### Candidates among crystals that contain indium with a prescribed formation energy

Sought: a crystal among 10 crystals that contain indium whose formation energy is -0.2173 eV/atom, within 0.0500 eV/atom. The formation energy is obtained with PBE in the unnamed plane-wave code, for one candidate at a time.

The volume per atom of each candidate, known from earlier calculations, is listed in the following table.

| candidate | structure | volume per atom (Å³) |
|---|---|---|
| GaIn2P3 | Cm | 24.493 |
| Al3InO6 | R-3 | 9.817 |
| Al2InSb3 | Cm | 32.061 |
| V3In3N8 | P-6 | 15.254 |
| GaInBiP | R3m | 29.719 |
| GaIn5P6 | Cm | 25.443 |
| Ti3InN4 | Pm-3m | 10.516 |
| In2Te3 | Imm2 | 38.222 |
| Na8Al3InPb4 | P-6m2 | 29.601 |
| GaIn3Cd2O8 | R-3m | 13.771 |

In the earlier results for crystals that contain indium, the formation energy was mostly higher for crystals whose volume per atom is larger. This trend guided the order in which candidates were examined.

First, GaInBiP is calculated, giving a formation energy of -0.1021 eV/atom.

Since the value is too high, a candidate with a smaller volume per atom is chosen. Na8Al3InPb4 (29.601 Å³) gives -0.0021 eV/atom.

Contrary to the rule of thumb, Na8Al3InPb4 lies further from the target. The volume per atom alone therefore does not decide the result, and the search goes on. With the result too high, GaIn2P3 is taken next, as its volume per atom of 24.493 Å³ is smaller. It gives -0.2783 eV/atom.

A straight line through the last two results puts the target at a volume per atom of about 25.621 Å³. Of the remaining candidates, GaIn5P6 comes closest with 25.443 Å³, and it gives -0.2651 eV/atom.

The target of -0.2173 eV/atom is matched within the tolerance by this crystal, and the search was closed after four runs.